ZnTe (P6_3mc): finding the biaxial strain in the (0001) plane that gives a chosen density

At what biaxial strain in the (0001) plane does the density of ZnTe (P6_3mc) reach 5.59 g/cm³, within 0.02 g/cm³? Calculations with LDA in SIESTA 5.4.2 answer this question. Runs are possible at -2, -1, 0, +1 and +2 % and at no other setting.

A first calculation at -2 % gives 5.89 g/cm³. At this stage the value is too high. Because stretching a crystal usually lowers its density, the search moves to 0 %. The result is 5.73 g/cm³. By a linear estimate, the target lies at about +1.8 %. The closest setting we can use is +2 %, which gives 5.58 g/cm³. With this result the target is met within the tolerance. In total the search took three runs.